## Control of the density of KI (CsCl type) by the biaxial strain in the (001) plane

The aim is to find the biaxial strain in the (001) plane that brings the density of KI (CsCl type) to 3.42 g/cm³ within 0.01 g/cm³. We calculate this with PBE in Quantum ESPRESSO 7.5. We compute this quantity only at 0, +1, +2 and +3 %.

The search begins at +1 %, which yields 3.36 g/cm³.

With the current value too low, we turn to 0 %, because stretching a crystal usually lowers its density. This run yields 3.42 g/cm³. With this value inside the tolerance around the target of 3.42 g/cm³, the search concludes.